Selection of a crystal with a required band gap from crystals of space group Cmmm

Which of 14 crystals of space group Cmmm has a band gap of 2.206 eV, to within 0.100 eV? Candidates are calculated one after another with LDA in ABINIT. Previous calculations give the following values of the volume per atom for the candidates.

| candidate | volume per atom (Å³) |
|---|---|
| Hf3TiO8 | 11.456 |
| NbAlO4 | 10.021 |
| NbAl | 16.030 |
| AlMo | 14.606 |
| HfSi2SnO8 | 9.723 |
| TaW3 | 15.712 |
| HfSnO4 | 11.948 |
| HfGeO4 | 10.580 |
| YAlIn2N4 | 11.595 |
| Si3SnO8 | 8.610 |
| ZrSnO4 | 12.213 |
| TaMo3 | 15.524 |
| NaLiTa2O6 | 11.141 |
| TaAl | 15.880 |

Among crystals of space group Cmmm, earlier results indicate that a larger volume per atom mostly goes with a smaller band gap. The choice of candidates follows this trend.

For the first candidate, TaMo3, the calculation yields 0.000 eV. With the value too low, Hf3TiO8 is chosen next for its smaller volume per atom of 11.456 Å³. The calculation returns 2.668 eV. A linear estimate from the two most recent results places the target near a volume per atom of 12.160 Å³. The closest remaining candidate is ZrSnO4 (12.213 Å³), which yields 2.234 eV. This lies within the tolerance around the target of 2.206 eV, so this crystal is the one sought. The search required three runs.